**Finding the biaxial strain in the (010) plane at which MnFe2 (C2/m) has the wanted maximum atomic spin moment**

For MnFe2 (C2/m), the task is to tune the biaxial strain in the (010) plane until the maximum atomic spin moment is 1.315 μB, within 0.010 μB. Each setting is calculated with PBEsol in VASP 6.6.1. The available settings are -2.4, -1.6, -0.8 and 0 %, and any answer must come from this list.

A first run at 0 % yields 1.451 μB. The first run already used the setting at the end of the range, and its value came out too high. Only settings on one side remain, so the next run used −0.8 %, which gave 1.389 μB.

Drawing a straight line through the last two results puts the target at roughly −1.75 %. The next run was therefore at −1.6 %, the nearest available setting, and gives 1.318 μB. That result falls inside the tolerance, and the search ends after three runs.